Calculations with PBE in GPAW 26.7.0 are used to find a biaxial strain in the (0001) plane for TaNbC2 (P-6m2). At that setting, the in-plane stress should equal -10.35 GPa within 0.90 GPa. Runs are possible at -1.5, -0.75, +0.75 and +1.5 %, and at no other setting.

We begin at +1.5 %. The result is 8.49 GPa. So far the result is too high. It is known that more stretching needs more tensile stress. The search therefore moves to -0.75 %. The value there is -4.76 GPa.

A straight line through the last two runs reaches the target at about -1.70 %. The nearest available setting is -1.5 %. It gives -9.79 GPa. This lies within the tolerance of the target, so the search ends.